At which biaxial strain in the (0001) plane does the band gap of ScAgSe2 (P-3m1) come to 0.376 eV, within 0.009 eV? I settle this with AM05 calculations in ABINIT 10.8.3. My calculations are restricted to the settings -0.75, 0, +0.75 and +1.5 %, so I cannot evaluate any value in between.

I begin with a run at 0 % and obtain 0.439 eV.

With the value above the target and only one run done, I probe at +1.5 %. The result is 0.559 eV.

From a straight line through the last two results, I expect the target near -0.79 %. At -0.75 %, the nearest setting I can use, the result is 0.374 eV.

This is within the tolerance, so I stop here.

The following table records each of the runs above, in the order in which they were made.

| strain (%) | band gap (eV) |
|---|---|
| 0 | 0.439 |
| 1.5 | 0.559 |
| -0.75 | 0.374 |